## Finding a suitable band gap among crystals of space group C2 that contain sulfur

The aim is to find, among 9 crystals of space group C2 that contain sulfur, a crystal with a band gap of 2.05 eV, allowing 0.08 eV. Calculations with LAK in VASP are done for one candidate after another. Structural relaxation had been carried out beforehand with PBEsol, and these structures were used without change.

The known mean atomic mass of each candidate is shown below.

| candidate | mean atomic mass (u) |
|---|---|
| Si2Se3S | 54.2 |
| K2Hg3Ge2S8 | 72.1 |
| Zr2Se3S | 75.2 |
| Li6HS2Br | 18.7 |
| Sn2Se3S | 84.4 |
| Hf2Se3S | 104.3 |
| Li6HS2I | 23.4 |
| Li6HS2Cl | 14.2 |
| Ga2Ag2SeS3 | 66.3 |

The choice of candidates is guided by earlier results for crystals of space group C2 that contain sulfur, in which a higher mean atomic mass usually came with a smaller band gap.

Starting with Zr2Se3S, we obtain a band gap of 1.81 eV. Since the value is too low, we move to a crystal with a lower mean atomic mass, namely K2Hg3Ge2S8 at 72.1 u. Its result is 2.00 eV. That crystal meets the target within the tolerance, so the search concludes here, having taken two runs.